### Selection of a crystal with a target elastic constant C33 from crystals that contain bromine

An elastic constant C33 of 13 GPa, within 2 GPa, was sought among 13 crystals that contain bromine by calculating one candidate at a time with r2SCAN in the unnamed code.

Earlier calculations have provided the formation energy for each candidate. These values are given below.

```
candidate   structure  formation energy (eV/atom)
PdSnBr6           R-3                      -0.626
SrNiBr6          R-3m                      -1.159
LiCuIBr          P3m1                      -1.040
RbSr2AsBr2      P-6m2                      -1.855
RbGe2AsBr2      P-6m2                      -0.614
LiNbBr3      P6_3/mmc                      -1.049
CsBa2AsBr2      P-6m2                      -1.910
Cd3Br4F2       I4/mmm                      -1.452
Na4LiBr5       I4/mmm                      -1.871
Ag3Br2Cl        P-3m1                      -0.577
RbPb2AsBr2      P-6m2                      -1.011
K4BrCl3          R-3m                      -2.195
ThBrN          P4/nmm                      -2.303
```

Among crystals that contain bromine, a higher formation energy has been found in earlier results to go mostly with a higher elastic constant C33, and the choice of candidates was guided accordingly. For LiNbBr3, the first candidate, the calculation gave 48 GPa. Too high a result led to the choice of a crystal with a lower formation energy, namely CsBa2AsBr2 (-1.910 eV/atom), which yielded 41 GPa. This result is too high, so a candidate with a lower formation energy was taken next: ThBrN, with a formation energy of -2.303 eV/atom. It gave 14 GPa. This crystal was therefore identified as the one sought, after three runs.